**Screening crystals that contain cadmium for a target effective electron mass**

Goal: among 12 crystals that contain cadmium, find one with an effective electron mass of 1.653 mₑ within 0.010 mₑ. Each candidate is calculated in turn with r2SCAN+D3(BJ) using the unnamed plane-wave code. From earlier calculations, each candidate has a known band gap:

| candidate | band gap (eV) |
|---|---|
| Mg2ZnCdSe4 (Pm) | 2.2 |
| Cd5Te2Se2S (R3m) | 0.5 |
| CdAsSe3 (R-3) | 1.4 |
| ZnGa2CdCu2S6 (P1) | 0.9 |
| Zn3CdS2O2 (Amm2) | 1.4 |
| Cd4Te2SeS (P3m1) | 0.6 |
| Na6CdI8 (Fm-3m) | 3.0 |
| Al2Cd2Se5 (P-3m1) | 1.1 |
| CdSnO2 (P2_1/m) | 0.7 |
| Zn3CdSe2S2 (R3m) | 1.9 |
| Zn4CdTe4Se (Imm2) | 1.6 |
| CdMoTeO6 (P-42_1m) | 3.5 |

For crystals that contain cadmium, a larger band gap has mostly gone with a larger effective electron mass in earlier results. The choice is guided by that. First up: Al2Cd2Se5, with an effective electron mass of 0.164 mₑ. With the value too low, CdMoTeO6 is tried next for its larger band gap of 3.5 eV. Result: 1.647 mₑ. That matches the target of 1.653 mₑ, so this is the crystal the search was looking for. Total: two runs.